This search varies the biaxial strain in the (0001) plane for W2MoN3 (P-6m2). The target in-plane stress is 13.272 GPa, within 1.000 GPa. Each run is a calculation with PBEsol in the unnamed plane-wave code. Runs are possible only at -2, -1, +1 and +2 %.

First run at +1 %. Result: 6.656 GPa.

The value so far is too low. Since more stretching needs more tensile stress, the next setting is +2 %. It gives 12.866 GPa. This matches 13.272 GPa within the tolerance. The search stops after two runs.